Goal: find the thickness of a film with (10-10) faces at which the band gap of CdTe (wurtzite) reaches 1.380 eV, within 0.040 eV. We run PBEsol calculations in SIESTA. The only settings we can calculate are 4, 7.9, 11.9 and 15.9 Å.

We begin with 15.9 Å, which yields 1.255 eV. At the extreme setting tried first, the value is too low, so only one direction is open. The next run takes 7.9 Å and returns 1.555 eV. Since the results at 7.9 Å and 15.9 Å bracket the target, we try 11.9 Å, which lies in between, and get 1.387 eV. That is within the tolerance. The search takes three runs in total.